Question: what biaxial strain in the (0001) plane gives MgTe (wurtzite) an in-plane stress of 0.33 GPa, within 0.06 GPa? Runs at several settings with PET-OMat-S in UPET answer it. Only the following settings can be run: -1, -0.5, +0.5 and +1 %.

Run 1 is at −1 %. It gives −0.63 GPa. Current value: too low. Because more stretching needs more tensile stress, the search moves toward −0.5 %. Result: −0.31 GPa.

From the last two results, a straight line meets the target at roughly +0.50 %. The run at +0.5 %, the closest available, gives 0.31 GPa. That is within tolerance: +0.5 % gives 0.31 GPa, after three runs in all.